Using revPBE in FLEUR, the strain along [110] under uniaxial stress is varied until the band gap of Al4SbAsP2 (P-42m) lies within 0.020 eV of 0.550 eV. Before these calculations, all structures were relaxed with PBE. Runs are possible at -3.6, -2.4, -1.2 and 0 % only, so the answer has to be one of these settings.

A first run is made at -2.4 % and gives 0.440 eV. A second run at -3.6 % is needed, because the value is too low and one point alone does not show the direction. It gives 0.322 eV. A straight line through the last two runs reaches the target at about -1.3 %. The nearest available setting is -1.2 %, which gives 0.545 eV. With this value inside the tolerance, the search stops after three runs.